Which of 14 hafnium vacancies has a defect formation energy of 15.924 eV, within 0.500 eV? We calculate the defect formation energy one candidate at a time with MACE-MPA-0 in MACE. Values of the outward shift of the neighbours from earlier calculations are available for all candidates and appear in the table that follows.

```
candidate  crystal structure                                                                                defect  mean outward shift of neighbours (Å)
Hf2GeSnO8               Cmm2                                            Hf vacancy (site 2 of 2), cell of 23 atoms                                   0.1
Hf3As2S3               P-62m                                                          Hf vacancy, cell of 23 atoms                                  -0.1
HfSi2                   Cmcm                                                          Hf vacancy, cell of 29 atoms                                  -0.1
HfTiSi4               P2_1/m                                                          Hf vacancy, cell of 23 atoms                                  -0.1
ZrHfCN                   R3m                                                          Hf vacancy, cell of 27 atoms                                   0.1
ZrHf5N6                 P2/m                                            Hf vacancy (site 1 of 3), cell of 23 atoms                                   0.1
Hf3Ge2                P4/mbm                                            Hf vacancy (4-fold site), cell of 29 atoms                                   0.0
MgHfO3                   R3c                                                          Hf vacancy, cell of 39 atoms                                   0.3
HfTaAlC                P-3m1                                                          Hf vacancy, cell of 31 atoms                                   0.1
Hf                       fcc                                                          Hf vacancy, cell of 26 atoms                                   0.0
ScHf6N8                Fm-3m                                                          Hf vacancy, cell of 29 atoms                                   0.1
HfTiO4                  P2_1                                                          Hf vacancy, cell of 23 atoms                                   0.3
HfPd3               P6_3/mmc                                            Hf vacancy (site 2 of 2), cell of 31 atoms                                   0.0
Zr2Hf2N3                 R3m  Hf vacancy (3-fold site), −0.8% biaxial strain in the (0001) plane, cell of 27 atoms                                   0.0
```

Earlier results for hafnium vacancies show that those with a larger outward shift of the neighbours mostly have a higher defect formation energy, and this guided the choice of candidates.

1. For the first candidate, the Hf vacancy in HfPd3, the calculation gives 4.580 eV.
2. Since the result lies below the target, we turn to a crystal with a larger outward shift of the neighbours, namely the Hf vacancy in MgHfO3 (0.3 Å), which yields 15.838 eV.

This is the crystal that was sought, and the search ends here.